# Tuning the maximum atomic spin moment of Fe3Se4 (C2/m) by varying the biaxial strain in the (010) plane

A value of the biaxial strain in the (010) plane is looked for at which the maximum atomic spin moment of Fe3Se4 (C2/m) lies within 0.020 μB of 1.675 μB. The calculations are done in VASP with PBEsol. For this question, the settings at which runs can be carried out are -1.6, -0.8, 0, +0.8 and +1.6 %, and no others.

First, the calculation is run at 0 %, giving 1.367 μB. Here the result lies too low. To find out which way to go, a second run is needed, and it is made at −1.6 %. A value of 1.028 μB is obtained.

A straight line through the last two runs reaches the target at about +1.45 %. The nearest setting available is +1.6 %, where 1.662 μB is obtained. The target is therefore met within the tolerance, and the search ends here after three runs.